This section finds the strain along [100] under uniaxial stress that gives TaNbAsP (Imm2) a transverse strain of −0.42 %, within 0.09 %. All runs used PET-MAD-S 1.6 as implemented in UPET. Only -3, -1.5, +1.5 and +3 % are available as settings for the runs.

Starting at +3 %, we obtain −0.83 %. It is known that a crystal that is stretched in one direction usually shrinks across it. The result so far was too low, so the next setting was +1.5 %. This gave −0.43 %. The search stops here, since the result matches −0.42 % within the tolerance.